Finding a target effective hole mass among sheets that contain sulfur

The target is an effective hole mass of 1.237 mₑ, with a tolerance of 0.200 mₑ, among 9 sheets that contain sulfur. Each candidate is calculated separately with LDA in CP2K 2026.2.

The band gap of each candidate is already known from earlier calculations:

| candidate | form | band gap (eV) |
|---|---|---|
| In4TeSeS2 | single layer | 1.33 |
| Mo4Te4Se3S | single layer | 1.30 |
| Al2SeS | 3 layers | 1.38 |
| SiSn3Se4S4 | single layer | 0.57 |
| As2Te2S | 3 layers | 0.74 |
| ZrTiS6 | single layer | 0.48 |
| Mo2Te2SeS | single layer | 1.18 |
| GaS | 3 layers | 1.72 |
| Bi2Sb2Te5S | single layer | 0.63 |

For sheets that contain sulfur, earlier results link a larger band gap to a larger effective hole mass in most cases. This is used to pick the next candidate.

1. I started with Mo4Te4Se3S and got an effective hole mass of 4.645 mₑ.
2. That is too high, so the next pick has a smaller band gap: SiSn3Se4S4, with 0.57 eV. It gives 0.456 mₑ.
3. Linearly, the last two results point to a band gap near 0.71 eV. The next candidate is As2Te2S, whose band gap of 0.74 eV is nearest, and it gives 1.147 mₑ.

That result is within the tolerance of the target, so this is the crystal the search was after.